Which of 12 crystals that contain nitrogen has a longitudinal speed of sound of 5.10 km/s, within 0.20 km/s? The longitudinal speed of sound is calculated with PET-MAD-S 1.6 in UPET, one candidate at a time. The table below gives the mean atomic mass of each candidate, known in advance.

```
candidate          mean atomic mass (u)
Ta2WCN2 (P3m1)                       98
TiMoN2 (P-3m1)                       43
Si2CN (R-3m)                         21
HfCuN2 (P3m1)                        68
Ti4VN5 (Immm)                        31
Zr5SiN8 (R-3m)                       43
WMo2N3 (P6_3/mmc)                    70
Sr3BiN (Pm-3m)                       97
Nb3Ga3N8 (Pm)                        43
Ta2VN3 (P-6m2)                       76
Ta5NbN3 (Cm)                        116
Zn4SiGeSn2N8 (P1)                    44
```

For crystals that contain nitrogen, earlier results show that the longitudinal speed of sound is mostly lower where the mean atomic mass is higher. This helps in choosing which candidate to try.

The first calculation, for Ti4VN5, gives 9.11 km/s. The value lies above the target, so the next candidate needs a higher mean atomic mass. Ta2WCN2, with 98 u, gives 6.07 km/s. That is too high, so the next candidate has a higher mean atomic mass: Ta5NbN3, with 116 u. It gives 5.18 km/s. This crystal is the one that was looked for, and the search ends after three runs.